### On the biaxial strain in the (0001) plane at which AlIn3O6 (R3) attains a set density

At which biaxial strain in the (0001) plane does the density of AlIn3O6 (R3) come to 6.43 g/cm³, within 0.01 g/cm³? Calculations with MACE-MPA-0, run in MACE, are used to answer this. Runs are restricted to the settings -1.2, 0, +1.2 and +2.4 %.

The first run is made at +2.4 %. Result: 6.35 g/cm³. The value so far is too low. Since stretching a crystal usually lowers its density, +1.2 % was run next. It gave 6.43 g/cm³. This result lies within the tolerance, so no further runs are needed. Total: two runs.